Which of 15 crystals that contain silver has a band gap of 1.043 eV, within 0.100 eV? This is found by calculations with HSE06 in VASP, one candidate at a time. The crystal structures were relaxed beforehand with PBEsol. This is a different method. For each candidate, the mean atomic mass is known in advance. The values are as follows.

| candidate | structure | mean atomic mass (u) |
|---|---|---|
| GaAgTe2 | P3m1 | 108 |
| Al2CuAgSe4 | I-4 | 68 |
| CsAgO | I4/mmm | 86 |
| Ga4Ag2As2SeS3 | C2 | 68 |
| NaCo2AgO4 | C2/m | 39 |
| RbHfAgTe3 | P2_1/m | 126 |
| K5AgTe3 | P-62m | 76 |
| InAgTeSe | P1 | 107 |
| VAg3O4 | C2/c | 55 |
| Cs2AgSbCl6 | P4/mmm | 71 |
| MnIn2AgSe3S | Cm | 83 |
| ZnAg2SnS4 | I-42m | 66 |
| Cs2LiAgCl4 | P4mm | 65 |
| GaInAg2Te4 | I-4 | 114 |
| CsK3Ag4O4 | Imm2 | 62 |

Earlier results for crystals that contain silver show that those with a higher mean atomic mass mostly have a smaller band gap. This is used to guide the choice. The search begins with CsK3Ag4O4. It gives 2.910 eV. Too high a value is found. Next comes CsAgO, whose mean atomic mass is higher, at 86 u. The result is 2.759 eV. This is too high. So a crystal with a higher mean atomic mass is taken next: GaInAg2Te4, with 114 u. It gives 1.042 eV. This crystal meets the requirement. The search is finished after three runs.